**Locating a crystal of a given change in volume per atom among sulfur-doped crystals**

Which of 11 sulfur-doped crystals reaches a change in volume per atom of 6.047 % within 0.300 %? We answer this by calculating each candidate in turn with r2SCAN in GPAW. Each candidate already has a calculated distance to the site's neighbours, shown in the table.

| candidate | crystal structure | defect | mean distance to neighbours (Å) |
|---|---|---|---|
| Li3P | P6_3/mmc | S-doped, cell of 24 atoms | 2.6920 |
| B5As2P3 | Imm2 | S-doped, cell of 30 atoms | 2.0239 |
| B3PN2 | P3m1 | S-doped, cell of 24 atoms | 1.9171 |
| Ga3SbAs2 | P3m1 | S-doped, cell of 36 atoms | 2.4897 |
| Si3Ge3N8 | R-3m | S-doped, cell of 28 atoms | 2.2167 |
| Al2Ga4P3N3 | P3m1 | S-doped, cell of 36 atoms | 2.3637 |
| BN | wurtzite | S-doped, cell of 36 atoms | 1.7948 |
| Zn4TeSe3 | P-43m | S-doped, cell of 32 atoms | 2.3486 |
| Be2SiGeAs4 | I-4 | S-doped, cell of 32 atoms | 2.3144 |
| Na5H7Se4O18 | P-1 | S-doped, cell of 34 atoms | 1.3472 |
| Si2GeN4 | Imma | S-doped, cell of 28 atoms | 2.2152 |

Earlier results for sulfur-doped crystals show that those with a larger distance to the site's neighbours mostly have a smaller change in volume per atom. This guides the choice of candidates.

Our first calculation, on S-doped Si2GeN4, returns 5.250 %. The result falls short of the target. We therefore pick S-doped B3PN2, whose distance to the site's neighbours is smaller at 1.9171 Å, and obtain 6.014 %. That matches the target of 6.047 %, and the search stops after two runs.